Task: find the strain along [010] under uniaxial stress at which Zr3HfSe6S2 (Pm) has a band gap of 0.211 eV ± 0.002 eV, using PBE+D3(BJ) in VASP. You can run the calculation at -3, 0, +1.5 and +3 %, but at no other setting.

The first run, at +3 %, gives 0.217 eV.

The first run used an end setting of the range and its result was too high, so only settings on one side remain. The next is +1.5 %, which gives 0.216 eV.

The value moved toward the target without reaching it. Going further, to 0 %, gives 0.210 eV.

The result is close enough to 0.211 eV, and the search ends here.

Interpolation between runs puts the exact value of 0.211 eV at about +0.25 %.